At what strain along [001] under uniaxial stress does Fe2Ni9Pt (Cmmm) have a volume per atom of 11.082 Å³, to within 0.005 Å³? I find out with calculations in LAMMPS 22 Jul 2025, using EAM. For this question I am restricted to runs at -1.5, 0, +1.5 and +3 %.

At 0 % the result is 11.108 Å³. I next try -1.5 %, because the current value is too high and stretching a crystal usually gives it more volume. The run gives 11.080 Å³. This is within the tolerance, so I stop here.